Locating the share of Sc replaced by In at which Sc5AlN6 (P2/m) reaches a target lattice parameter b

This section describes a search: at which share of Sc replaced by In does the lattice parameter b of Sc5AlN6 (P2/m) come to 3.211 Å, within 0.004 Å? The calculations were done with PBEsol, using VASP. Only the settings 0, 40, 60, 80 and 100 % can be computed, and the search is restricted to these values.

At 40 %, the first calculation gives 3.150 Å. This is too low, and one run does not tell us which way to go, so a second run is made at 80 %. It gives 3.214 Å. This meets the target of 3.211 Å within the tolerance, so no further runs are needed.